For AlN (wurtzite), we search for the biaxial strain in the (0001) plane that gives a mean nearest-neighbour distance of 1.8863 Å within 0.0009 Å. The calculations use MEAM in LAMMPS. Only the settings -1.5, -1, -0.5 and 0 % are open to calculation.

The first run, at 0 %, gives 1.8930 Å.
So far the result is too high, and stretching a crystal usually moves its atoms apart. The search therefore continues with -0.5 % and obtains 1.8886 Å.
The direction is right, but the step is too short. At -1 %, further along, the result is 1.8842 Å.
The target of 1.8863 Å lies between the results for -1 % and -0.5 %, two neighbouring settings, but neither result falls within the tolerance. The closer of the two is -1 %, with 1.8842 Å. A straight line between both results reaches the target at about -0.76 %.